Setting the bulk modulus of ZnTe (wurtzite) through adjustment of the pressure

For ZnTe (wurtzite), the pressure is sought at which the bulk modulus equals 50.01 GPa within 1.00 GPa. The search uses PBEsol as implemented in VASP. Calculations can be run only at the following settings: 0, 1.5, 3 and 4.5 GPa.

The first run, at 4.5 GPa, gives 70.16 GPa. The first run was made at one end of the range of settings, and its value came out too high. Only settings on one side of it therefore remain, so 3 GPa was run next, giving 63.42 GPa. The last two points, joined by a straight line, meet the target at around 0.0 GPa. Taking the nearest available setting, 0 GPa, the result is 50.38 GPa. The target is reached to within tolerance, and the search ends.